Locating the pressure at which ZnCl2 (R-3m) attains a given lattice parameter c

At which pressure does the lattice parameter c of ZnCl2 (R-3m) come to 17.054 Å, within 0.030 Å? This was determined from PET-MAD-S 1.6+D3(BJ) calculations performed in UPET. Runs are available at 0, 0.5, 1 and 1.5 GPa and at no other settings.

At 0 GPa, the initial run gave a value of 17.454 Å. The next setting, 0.5 GPa, was selected on physical grounds: the value so far was too high, and pressure usually shortens the lattice parameters. This run gave 17.219 Å. A straight line through the last two points reaches the target at about 0.85 GPa. The nearest available setting is 1 GPa, which gave 17.035 Å. The result is within the tolerance, and no further runs were needed. In total the search took three runs.